To find the pressure at which TiCoAs (half-Heusler) attains an electronic permittivity of 18.65, within 0.03, we performed a series of PBEsol calculations with VASP. Since runs are possible only at 0, 2.5, 5 and 10 GPa, the answer is restricted to these values.

The first calculation, at 0 GPa, gives 18.97. With the first run at the edge of the range giving too high a value, the search could continue in one direction only, and the run at 2.5 GPa then gave 18.80.

A straight line through the last two results reaches the target at about 4.7 GPa. The nearest available setting is 5 GPa, which gives 18.65. This value lies within the tolerance, so the search was complete after three runs.